Target: a volume per atom of 17.948 Å³ for VWMo2S8 (P3m1), within 0.060 Å³. Setting varied: biaxial strain in the (0001) plane. Method: PBE+D3(BJ) in VASP 6.6.1. The data set covers -1.5, 0, +1.5 and +3 % and no other settings.

The first run, at −1.5 %, gives 16.672 Å³. So far the result is too low. We know that stretching a crystal usually gives it more volume. This points to 0 %, which gives 17.093 Å³.

The last two runs give a linear estimate of about +3.0 %. The next run is at +3 %, the nearest available setting. It gives 17.961 Å³. This is close enough to 17.948 Å³. The search is complete.